## Memo: density requirement and candidate selection among crystals that contain oxygen

Using UPET with PET-OMat-S+D3(BJ), 14 crystals that contain oxygen are screened one at a time for a density of 6.252 g/cm³, within 0.100 g/cm³.

Each candidate's mean atomic mass is available beforehand, as listed here.

| candidate | structure | mean atomic mass (u) |
|---|---|---|
| MgO | zinc blende | 20.2 |
| TiZnWO6 | Cm | 43.7 |
| Lu2Si2O7 | C2/m | 47.1 |
| Zn2CdO3 | Cmc2_1 | 48.5 |
| Ca5Se4O | I4/mmm | 53.2 |
| MnSO4 | Cmcm | 25.2 |
| Ba4Bi2O | I4/mmm | 140.5 |
| CrAsO4 | Cmcm | 31.8 |
| Cu2SO4 | Fddd | 31.9 |
| ScGa2InO6 | P3m1 | 39.5 |
| CuScO2 | P6_3/mmc | 35.1 |
| ScInO3 | P6_3/mmc | 41.6 |
| MgZn3O4 | Cm | 35.6 |
| LiTa2AgO6 | Cmmm | 57.3 |

Earlier results for crystals that contain oxygen show that those with a higher mean atomic mass mostly have a higher density. This guides the choice of candidates.

1. The first candidate is MgZn3O4, and its density comes out as 4.891 g/cm³.
2. Too low. Moving to a higher mean atomic mass, the next candidate is LiTa2AgO6 (57.3 u), which gives 8.003 g/cm³.
3. Linear estimate from the last two results: a mean atomic mass of about 45.1 u. The closest candidate left is TiZnWO6, at 43.7 u, which yields 6.047 g/cm³.
4. From the last two results, a linear estimate calls for a mean atomic mass of roughly 45.1 u. Next is Lu2Si2O7, with 47.1 u, returning 6.269 g/cm³.

Target of 6.252 g/cm³ met. This crystal is the one the search was after.